Biaxial strain in the (001) plane needed for the target mean nearest-neighbour distance of Ni6PtIrSi8 (Pm)

Using PET-OMat-S in UPET 0.3.1, we search for the biaxial strain in the (001) plane at which the mean nearest-neighbour distance of Ni6PtIrSi8 (Pm) equals 2.3260 Å within 0.0009 Å. The available settings are limited to -2.4, -1.2, 0, +1.2 and +2.4 %.

We start at 0 % and obtain 2.3159 Å.

The value so far is too low. Since stretching a crystal usually moves its atoms apart, the next run used +2.4 %, which gave 2.3258 Å.

This is close enough to the target, and the search ends after two runs.